# Dependence of the mean nearest-neighbour distance of ScNiSb (half-Heusler) on the biaxial strain in the (001) plane

A search was made for the biaxial strain in the (001) plane at which the mean nearest-neighbour distance of ScNiSb (half-Heusler) equals 2.607 Å to within 0.001 Å, using PET-OMAD-S+D3(BJ) as implemented in UPET 0.3.1. Calculations are available only at 0, +0.75, +1.5 and +2.25 %, so the search is confined to these settings.

A first run at 0 % produces 2.579 Å. Because stretching a crystal usually moves its atoms apart, a result that is too low points to the side of the range where +1.5 % lies, and the run at that setting gave 2.598 Å.

A straight line through the last two results reaches the target at about +2.21 %. The nearest available setting is +2.25 %, which gives 2.607 Å. This is close enough to the target of 2.607 Å, and the search ended after three runs.